Here the band gap of AlN (wurtzite) should come out at 4.40 eV, within 0.04 eV. The unknown is the biaxial strain in the (0001) plane. We search for it with PBE runs in VASP. The available settings are -2, -1, 0, +1 and +2 %. No others can be run.

A first calculation at 0 % gives 4.06 eV. That is too low. A second point is needed to see the trend. At +1 % the value is 3.85 eV.

A linear estimate from the last two points puts the target near -1.6 %. We run at -2 %, the closest setting on offer, and get 4.39 eV. The result falls within the tolerance. No further runs are needed.